Which of 8 crystals of four elements has a formation energy of −1.668 eV/atom, within 0.090 eV/atom? We calculate the formation energy of one candidate at a time with r2SCAN in VASP 6.6.1.

Earlier work has calculated the mean nearest-neighbour distance for all candidates. The table lists them.

| candidate | structure | mean nearest-neighbour distance (Å) |
|---|---|---|
| ZrTiNbN3 | Imm2 | 2.17 |
| LaNb2AlO8 | Cm | 1.91 |
| In2Cu2Te3S | C2 | 2.47 |
| In4TeSe2S | Fmm2 | 2.80 |
| Al2Ga5Sb3As4 | R3m | 2.51 |
| Cd2Pb3Te4Se | Cm | 2.99 |
| AlGa3Sb2As2 | Amm2 | 2.53 |
| Cs2TaNbO6 | Fm-3m | 2.23 |

For crystals of four elements, earlier results link the two properties: where the mean nearest-neighbour distance is larger, the formation energy is mostly higher too. That pattern steers the search.

We begin with In2Cu2Te3S, which gives −0.420 eV/atom. Since the value lies above the target, we choose ZrTiNbN3 for its smaller mean nearest-neighbour distance, 2.17 Å. Its result is −1.691 eV/atom. The result meets the target of −1.668 eV/atom, so this crystal is the answer.